Searching among films with (11-20) faces for a chosen surface energy

Which of 11 films with (11-20) faces has a surface energy of 2.23 J/m², within 0.07 J/m²? We answer this by calculating candidates one by one with PBEsol in Quantum ESPRESSO.

The table below lists the mean nearest-neighbour distance of each candidate, taken from earlier calculations.

```json
[
  {"candidate": "MoN(11-20)", "crystal structure": "WC type", "film": "5.7 Å", "mean nearest-neighbour distance (Å)": 2.0717},
  {"candidate": "AgAu(11-20)", "crystal structure": "WC type", "film": "5.7 Å", "mean nearest-neighbour distance (Å)": 2.7374},
  {"candidate": "LaY(11-20)", "crystal structure": "WC type", "film": "10.9 Å", "mean nearest-neighbour distance (Å)": 3.4696},
  {"candidate": "ZrHf(11-20)", "crystal structure": "WC type", "film": "7.9 Å", "mean nearest-neighbour distance (Å)": 2.9971},
  {"candidate": "CdPbSeS(11-20)", "crystal structure": "R3m", "film": "6.1 Å", "mean nearest-neighbour distance (Å)": 2.5999},
  {"candidate": "Pb4SeS3(11-20)", "crystal structure": "R-3m", "film": "4.2 Å", "mean nearest-neighbour distance (Å)": 2.7086},
  {"candidate": "In5Sb2As3(11-20)", "crystal structure": "R3m", "film": "6.6 Å", "mean nearest-neighbour distance (Å)": 2.6704},
  {"candidate": "TiAs(11-20)", "crystal structure": "NiAs type", "film": "7.2 Å", "mean nearest-neighbour distance (Å)": 2.5002},
  {"candidate": "Hf4Al2CN(11-20)", "crystal structure": "P-3m1", "film": "4.8 Å", "mean nearest-neighbour distance (Å)": 2.2948},
  {"candidate": "CaCuP(11-20)", "crystal structure": "P6_3/mmc", "film": "8.0 Å", "mean nearest-neighbour distance (Å)": 2.4311},
  {"candidate": "Ti2NiPtGe2(11-20)", "crystal structure": "R3m", "film": "8.1 Å", "mean nearest-neighbour distance (Å)": 2.3892}
]
```

In earlier results for films with (11-20) faces, the mean nearest-neighbour distance and the surface energy mostly move in opposite directions, those with a larger mean nearest-neighbour distance having a lower surface energy. We follow this trend in choosing.

Starting with In5Sb2As3(11-20), we obtain 0.49 J/m². This is too low, so we turn to a crystal with a smaller mean nearest-neighbour distance: MoN(11-20), with 2.0717 Å. It gives 2.23 J/m². That settles the search: this crystal is the one that was looked for.